The question is which biaxial strain in the (001) plane brings the mean nearest-neighbour distance of CoNi2PtSi4 (P2_1/m) to 2.310 Å, within 0.001 Å. Calculations with PBE in VASP answer it. Runs are possible only at -1.6, -0.8, 0, +0.8 and +1.6 %.

The search starts at 0 %. The result is 2.315 Å. So far the result is too high. Since stretching a crystal usually moves its atoms apart, the next setting is -0.8 %. It gave 2.310 Å. This matches the target within the tolerance. The search ends here.